## A target work function among films that contain germanium

This section looks for a crystal among 11 films that contain germanium whose work function is 2.55 eV, within 0.06 eV. Candidates are calculated one after another with PBEsol in GPAW 26.7.0.

For each candidate, the mean nearest-neighbour distance is already known from earlier calculations:

| candidate | crystal structure | film | mean nearest-neighbour distance (Å) |
|---|---|---|---|
| Ge3C(10-10) | P6_3mc | 6.2 Å | 2.105 |
| GeO2(001) | I4_1/amd | 6.8 Å | 1.898 |
| Ta3Si5Ge(001) | – | 13 Å, Si at the surface | 2.576 |
| CeCu2Ge2(100) | I4/mmm | 6.2 Å | 2.532 |
| Si2GeSnC2(010) | Cm | 5.1 Å | 1.986 |
| LiGaGe(11-20) | P6_3mc | 10.5 Å | 2.578 |
| NaAlGe(100) | P4/nmm | 10.4 Å | 2.747 |
| Ta3Si4Ge2(001) | – | 13 Å, Si at the surface | 2.564 |
| HfTiGe2(010) | Amm2 | 7.6 Å | 2.668 |
| Ba5Ca2Mg3Ge5(100) | – | 12 Å, Ca at the surface | 2.949 |
| SiGeC(11-20) | P3m1 | 8.2 Å | 1.967 |

Guided by earlier results for films that contain germanium, the search assumes that a larger mean nearest-neighbour distance mostly means a smaller work function.

1. The first candidate is CeCu2Ge2(100), and its work function comes out as 4.01 eV.
2. That is too high, so a crystal with a larger mean nearest-neighbour distance comes next: Ba5Ca2Mg3Ge5(100), with 2.949 Å. It gives 2.57 eV.

Here the search is complete. This is the crystal that matches 2.55 eV.